**Crystals that contain zinc: search by formation energy**

Target: a formation energy of -1.23 eV/atom ± 0.06 eV/atom, among 14 crystals that contain zinc. Each formation energy is calculated individually with rev-vdW-DF2 in VASP.

For each candidate, the mean nearest-neighbour distance is already known from previous calculations:

| candidate | mean nearest-neighbour distance (Å) |
|---|---|
| ZnPbS2 (P4mm) | 2.56 |
| Zn2CdSn3O6 (P4mm) | 2.14 |
| Zn2Ge3Sn3O8 (P4mm) | 2.10 |
| Zn2CdPbO4 (P4mm) | 2.11 |
| ZnGeS2 (P4mm) | 2.44 |
| ZnSnS2 (P4mm) | 2.51 |
| MgZnCl4 (P-4m2) | 2.32 |
| ZnGa2S4 (I-4) | 2.31 |
| MgZnSnO3 (P4mm) | 2.05 |
| Cu2ZnSnSe4 (P4mm) | 2.52 |
| ZnSnSe2 (Imma) | 2.63 |
| ZnCd2Sn3O6 (P4mm) | 2.19 |
| Zn3SnTe2Se2 (Pm) | 2.69 |
| ZnSnTe2 (Pmn2_1) | 2.71 |

In earlier results for crystals that contain zinc, the formation energy is mostly higher where the mean nearest-neighbour distance is larger. The search relies on this within these crystals. We start with Cu2ZnSnSe4. Its formation energy comes out as -0.05 eV/atom. The result is above the target. We move to a smaller mean nearest-neighbour distance and try MgZnSnO3 (2.05 Å), which gives -1.67 eV/atom. From a linear estimate, the target lies at a mean nearest-neighbour distance of about 2.18 Å. Among the candidates left, ZnCd2Sn3O6 is closest with 2.19 Å, giving -1.13 eV/atom. The last two results, on a straight line, reach the target at a mean nearest-neighbour distance of about 2.16 Å. We take Zn2CdSn3O6 (2.14 Å), the nearest remaining, and get -1.18 eV/atom. It is the crystal that was looked for, found after four runs.